This search looks for the strain along [001] under uniaxial stress at which the volume per atom of ZrHfO4 (Pc) equals 11.90 Å³, to within 0.01 Å³. All runs are done with PET-OMat-S in UPET. The search is limited to the settings 0, +0.75, +1.5 and +2.25 %, since runs are possible there and nowhere else.

At 0 %, the first value is 11.85 Å³.

The current result is too low, and stretching a crystal usually gives it more volume. The search therefore continues with +0.75 %, which gives 11.90 Å³.

This is within the tolerance, and the search ends after two runs.